## Screening films that contain silicon for a wanted ionisation energy

We are looking among 9 films that contain silicon for one with an ionisation energy of 4.393 eV, to within 0.070 eV. Each candidate is calculated separately with PBEsol in VASP.

From earlier calculations we already know the band gap of every candidate. Here they are:

```
candidate       crystal structure              film  band gap (eV)
Si2Sn(11-20)                 P3m1   6.2 Å, H-capped            1.4
BeSiAs2(110)                I-42d            11.3 Å            0.3
SiGe(110)             zinc blende  17.7 Å, H-capped            0.7
Si3Ge2(110)                  C2/m   7.7 Å, H-capped            1.4
ZrSiO4(100)                 I-4m2             5.6 Å            3.2
Li4SiGeO6(010)                 Cm             9.5 Å            4.1
TiSiN2O(010)                   Cc             8.7 Å            1.8
Mg6SiGe2(001)                Immm            13.5 Å            0.3
SiO2(110)                  rutile            14.8 Å            3.9
```

For films that contain silicon, earlier results show an ionisation energy that is mostly higher where the band gap is larger. We let this guide which candidate to try. For ZrSiO4(100), the first candidate, the ionisation energy is 5.911 eV. Too high. The next candidate is Si2Sn(11-20), with a smaller band gap of 1.4 eV, and it gives 4.754 eV. Fitting a straight line to the last two results gives an estimated band gap of 0.8 eV. SiGe(110), at 0.7 eV, is the best match left. It yields 4.373 eV. The result lies within the tolerance, so this crystal is the one we wanted.